Finding which of the 17 crystals that contain titanium has a maximum zone-centre phonon frequency without LO shift of 409 cm⁻¹, within 20 cm⁻¹, meant calculating the candidates one after the other, which I did with PET-OMat-S in UPET.

For each candidate, the volume per atom is known from earlier calculations. Here they are:

| candidate | structure | volume per atom (Å³) |
|---|---|---|
| TiTa2Nb3C6 | Pm | 11.17 |
| TiAl3 | P4/mmm | 16.49 |
| TiNb4CN4 | C2/m | 10.89 |
| TiNbAl10 | P312 | 16.27 |
| Ti2SnB | P6_3/mmc | 16.16 |
| Ti2NbRu3 | P4/mmm | 15.09 |
| HfTi3AlN3 | P-6m2 | 12.08 |
| Ti2VSi3 | Amm2 | 14.07 |
| TiReSnTe6 | Cm | 32.09 |
| ZrTi2MoO8 | C222 | 12.88 |
| Ti3WSi4 | Pmm2 | 14.89 |
| TiMo3 | P4/mmm | 15.72 |
| TiFe2Mo | P4/mmm | 12.88 |
| Ti6PdPt | P4/mmm | 16.14 |
| HfTiAl3C4 | P-6m2 | 11.38 |
| Hf2TiC3 | I4/mmm | 11.84 |
| TiTaCoRu | Pmmm | 14.76 |

Earlier results for crystals that contain titanium show that those with a larger volume per atom mostly have a lower maximum zone-centre phonon frequency without LO shift, and I used this to guide the choice.

1. For TiMo3, the first one I calculated, the result was 288 cm⁻¹.
2. Since the result was below the target, I moved to ZrTi2MoO8, with a smaller volume per atom of 12.88 Å³, and got 758 cm⁻¹.
3. This was too high, which called for a larger volume per atom. I chose Ti2NbRu3 at 15.09 Å³, and the result was 326 cm⁻¹.
4. From a straight line through the last two results I estimated a volume per atom of about 14.67 Å³, and TiTaCoRu, at 14.76 Å³, was the closest one still untried. Its result was 266 cm⁻¹.
5. The result for TiTaCoRu moved away from the target, against the rule of thumb, so the volume per atom is clearly not all that counts. I carried on with the search from there. To bring the value up, the next candidate needed a smaller volume per atom, so I took Ti2VSi3 (14.07 Å³), which gave 392 cm⁻¹.

That matches 409 cm⁻¹, so this crystal is the one the search was after.